### Data for crystals that contain zinc: locating a given formation energy

Among 9 crystals that contain zinc, one with a formation energy of -1.657 eV/atom is wanted, to within 0.040 eV/atom. The formation energy is obtained for each candidate in turn with rev-vdW-DF2, using VASP. The following table lists the mean nearest-neighbour distance of the candidates, drawn from calculations carried out earlier.

| candidate | structure | mean nearest-neighbour distance (Å) |
|---|---|---|
| ZnCu2SnO5 | P3m1 | 1.97 |
| Zn5Ge3O8 | Cm | 1.99 |
| Zn8SeS7 | Fmm2 | 2.44 |
| Zn2Cu3Ge3O8 | P4mm | 1.99 |
| ZnSnO2 | P-6m2 | 2.05 |
| TiZnCu2S4 | I-42m | 2.30 |
| Zn3CS | R32 | 2.12 |
| MgZn3O4 | Cm | 2.01 |
| ZnGeO3 | R3c | 1.91 |

For crystals that contain zinc, previous results indicate that the mean nearest-neighbour distance and the formation energy tend to rise together, a larger mean nearest-neighbour distance mostly accompanying a higher formation energy. The next candidate is chosen with this in mind.

For Zn5Ge3O8, the first candidate, the formation energy comes out at -1.291 eV/atom. This is too high, so the next candidate has a smaller mean nearest-neighbour distance: ZnGeO3, with 1.91 Å. It gives -1.675 eV/atom. This crystal matches the target within the tolerance and is the one sought.